**Search among crystals of two elements for a set volume per atom**

Among 10 crystals of two elements, we look for a volume per atom of 19.06 Å³ within 0.50 Å³, calculating one candidate after another with PBE in the unnamed code. The following table gives the known mean atomic mass for all candidates.

```
candidate   structure  mean atomic mass (u)
Zr4Cl          P6/mmm                  80.1
Zr3Cl      Cu3Au type                  77.3
ZnS3           P6/mmm                  40.4
Ta2Mo          rutile                 152.6
Ba2C3            R-3m                  62.1
SnO2             Pa-3                  50.2
WS2          fluorite                  82.7
Ru4Si3          Im-3m                  69.8
Ag3S2           P-3m1                  77.5
TiTe2          P4/nmm                 101.0
```

The choice is guided by earlier results for crystals of two elements: where the mean atomic mass is higher, the volume per atom is mostly larger as well.

1. The calculation for TiTe2, the first candidate, yields a volume per atom of 25.35 Å³.
2. This is too high, so the next candidate has a lower mean atomic mass: SnO2, with 50.2 u. It gives 11.51 Å³.
3. Linear estimate from the last two results: a mean atomic mass of about 77.9 u. The nearest remaining candidate, Ag3S2 at 77.5 u, gives 19.49 Å³.

With 19.49 Å³, Ag3S2 reaches the target of 19.06 Å³ after three runs.